**Searching crystals of space group Fm-3m for a target mean nearest-neighbour distance**

The goal is a mean nearest-neighbour distance of 2.8594 Å, within 0.0100 Å, among 10 crystals of space group Fm-3m. We calculate candidates one by one with EAM in LAMMPS.

Below, each candidate comes with its known mean atomic mass.

| candidate | mean atomic mass (u) |
|---|---|
| Fe7Co | 56.2 |
| WMo3 | 117.9 |
| AgW3 | 164.8 |
| TaAu3 | 193.0 |
| TaW3 | 183.1 |
| CuW3 | 153.8 |
| AlCu7 | 59.0 |
| Co3Pd | 70.8 |
| Au7Pd | 185.7 |
| AuW3 | 187.1 |

We choose candidates using a trend from earlier results for crystals of space group Fm-3m: where the mean atomic mass is higher, the mean nearest-neighbour distance is mostly larger.

We start with AgW3, which gives 2.7858 Å. We need a higher result, so we take TaAu3, with a higher mean atomic mass of 193.0 u. The calculation gives 2.8593 Å. The search therefore ends with this crystal as the one we are looking for.